At what pressure is the band gap of Ta2O5 (I4/mmm) equal to 1.724 eV, within 0.007 eV? PBEsol calculations in ABINIT 10.8.3 give the answer. The search is limited to 0, 2.5, 5 and 7.5 GPa, as runs at other settings are not possible.

A run at 0 GPa yields 1.587 eV. Starting at the extreme setting left a value that is too low. Every remaining setting lies on one side. The next run uses 5 GPa and gives 1.677 eV. A straight line through the last two runs reaches the target at about 7.6 GPa. The nearest available setting is 7.5 GPa, which gives 1.726 eV. That result is close enough to 1.724 eV. The search stops after three runs.